Which of 10 crystals that contain cadmium has a bulk modulus of 99 GPa, within 6 GPa? Candidates are calculated one at a time, using PBEsol in the unnamed plane-wave code.

Each candidate has a mean nearest-neighbour distance from earlier calculations. These are listed below.

```
candidate,structure,mean nearest-neighbour distance (Å)
K2ZnCdBi2,P-6m2,3.1065
CdSn4Te5,I4,3.0673
GaCdCuS3,Cm,2.3032
Cd2Ge,antifluorite,2.8045
CdCoO2,R-3m,2.1712
InCd2N,R-3m,2.5164
MgZnCd2Se4,I-4,2.5090
CdSnO3,R3c,2.0840
K4CdP2,R-3m,2.8900
Zn3CdSeS3,R3m,2.3697
```

Earlier results cover crystals that contain cadmium. In these, the bulk modulus is mostly lower where the mean nearest-neighbour distance is larger. The search uses this as a guide.

The opening candidate, K2ZnCdBi2, yields 21 GPa.

The result is too low. Next is InCd2N, with a smaller mean nearest-neighbour distance (2.5164 Å). It gives 66 GPa.

The value lies below the target. A candidate with a smaller mean nearest-neighbour distance is needed. GaCdCuS3, at 2.3032 Å, gives 75 GPa.

Too low. CdCoO2, with a smaller mean nearest-neighbour distance of 2.1712 Å, comes next. It yields 174 GPa.

The target of 99 GPa was not reached. The results point to a mean nearest-neighbour distance between 2.1712 Å and 2.3032 Å for the wanted crystal. This follows from the rule that guided the search. No untried candidate has a mean nearest-neighbour distance in that window. The best result was 75 GPa, for GaCdCuS3.